# Formation energy among crystals that contain aluminium

Which of 13 crystals that contain aluminium has a formation energy of −3.16 eV/atom, within 0.10 eV/atom? Candidates are calculated one after another with revTPSS in VASP. From earlier calculations, the mean nearest-neighbour distance of every candidate is already known:

| candidate | mean nearest-neighbour distance (Å) |
|---|---|
| AlGaRu2 (P4/mmm) | 2.58 |
| Ba2TaAlO6 (P4/mmm) | 2.14 |
| LaLuAl2O6 (P-3m1) | 1.94 |
| Al4SbAsP2 (Pm) | 2.42 |
| Al3Ga2As3P2 (Imm2) | 2.42 |
| Sc3AlInN5 (R3m) | 2.21 |
| Mg2TaAlO6 (P4/mmm) | 1.99 |
| AlIn2PN2 (I-4m2) | 2.14 |
| Al2RhIr (P4/mmm) | 2.58 |
| Sr2NbAlO6 (I4/m) | 2.09 |
| Al4NiPtRu2 (R-3m) | 2.52 |
| Sc4AlGaN6 (Cmmm) | 2.14 |
| AlRu (CsCl type) | 2.58 |

Within crystals that contain aluminium, earlier results link a larger mean nearest-neighbour distance to a higher formation energy in most cases, which guides the choice of candidates.

The first candidate is Sr2NbAlO6, with a formation energy of −2.99 eV/atom. With the result too high, Mg2TaAlO6 is chosen for its smaller mean nearest-neighbour distance of 1.99 Å. It returns −2.51 eV/atom. Contrary to the rule of thumb, Mg2TaAlO6 lands further from the target. Other factors besides mean nearest-neighbour distance play a part. Since the result exceeds the target, LaLuAl2O6 follows, its mean nearest-neighbour distance being smaller at 1.94 Å. The result is −3.17 eV/atom. Here the crystal that was looked for is found, and no further candidates are needed.